Worked exercise: using PBE+D3(BJ) in VASP, determine the pressure for which the density of InCuBr4 (C2/m) equals 5.284 g/cm³ to within 0.020 g/cm³. Only the settings 0, 0.5, 1, 1.5 and 2 GPa can be computed. Intermediate values are not available.

At 0 GPa the calculation gives 5.145 g/cm³.

As the current value is too low and pressure raises the density, the search moves to 0.5 GPa. This gives 5.272 g/cm³. This lies within the tolerance, so we are finished after two runs.